Which of 10 crystals of space group R3m had a Young's modulus of 342.1 GPa, within 10.0 GPa? To find out, we calculated the Young's modulus of one candidate at a time, using PET-OMAD-S in UPET. We began by looking up the mean nearest-neighbour distance of each candidate, which earlier calculations had already provided. These values are collected here.

```
candidate	mean nearest-neighbour distance (Å)
Mg2Sn2As3	2.717
Zr2HfNb2N5	2.219
Si7PbC8	1.901
Ta3VMoC5	2.166
ZrNbSiC	2.343
Si6SnC	2.152
AlIn4AsP4	2.500
Ga2In2AsN3	2.062
NiS	2.213
GeSnTeSe	2.861
```

Our choice was guided by earlier results for crystals of space group R3m. In those, a larger mean nearest-neighbour distance had mostly come with a lower Young's modulus. Our first calculation was for Si6SnC, which gave 128.9 GPa. We were below the target. Following the rule of thumb, we tried Si7PbC8, whose mean nearest-neighbour distance of 1.901 Å is smaller. The result was 341.4 GPa. The value lay within the tolerance, so this crystal was the one, and the search was complete after two runs.